**Locating a wanted band gap among crystals of space group P2/m**

This section searches 9 crystals of space group P2/m for one whose band gap is 1.6 eV, within 0.1 eV. Each candidate is calculated in turn with LDA in GPAW. The calculations start from structures that had been relaxed beforehand with PBEsol.

The following table lists the candidates and their mean atomic masses, which are already known.

| candidate | mean atomic mass (u) |
|---|---|
| RbMg4ScAs4 | 52.73 |
| Y2Sc2AlInN6 | 41.13 |
| GaAlN2 | 31.18 |
| ZrSiGe2O8 | 32.71 |
| BaLaSi4 | 64.76 |
| MnCr3S4 | 42.40 |
| ZrGe3O8 | 36.43 |
| HfGe3O8 | 43.70 |
| TiGe3O8 | 32.81 |

Since earlier results for crystals of space group P2/m show that those with a higher mean atomic mass mostly have a smaller band gap, the mean atomic mass of each candidate offered a guide to where its band gap would lie. Starting with ZrGe3O8, the calculation gives 1.3 eV. With the value too low, a candidate with a lower mean atomic mass follows. GaAlN2, whose mean atomic mass is 31.18 u, gives 1.6 eV. The target of 1.6 eV is met by GaAlN2, with 1.6 eV, after two runs.